We want to know at which biaxial strain in the (0001) plane the volume per atom of C (R-3m) comes to 8.286 Å³, give or take 0.040 Å³. The calculations were done with rev-vdW-DF2 in Quantum ESPRESSO 7.5. Keep in mind that we can run it at -4.5, -3, -1.5 and 0 %, and at no other setting.

I started at -4.5 %, which gave 7.994 Å³.

The value so far is too low. Since stretching a crystal usually gives it more volume, the next setting belongs on the side that corrects this, so I tried -1.5 %, which gives 8.579 Å³.

A straight line through the last two runs reaches the target at about -3.0 %. The nearest setting available is -3 %, which gave 8.284 Å³.

This result is close enough to 8.286 Å³, so no further runs are needed. The search took three runs in total.